Locating the biaxial strain in the (0001) plane at which NaTlO2 (R-3m) attains a required isotopically pure lattice thermal conductivity at 300 K

At which biaxial strain in the (0001) plane does the isotopically pure lattice thermal conductivity at 300 K of NaTlO2 (R-3m) come to 6.76 W/(m K) within 0.09 W/(m K)? This was determined from a series of PET-MAD-S 1.6 calculations performed with UPET. Runs are available at -3, -2, -1 and 0 % and at no other settings.

At 0 %, the calculated value is 5.66 W/(m K). Since the first run was made at an extreme setting and the value obtained was too low, the remaining settings all lie on one side. Of these, −2 % is the next, and it gives 6.80 W/(m K). This meets the target within the tolerance, and the search is therefore complete. An interpolation of the results places the exact target of 6.76 W/(m K) at about −1.93 %.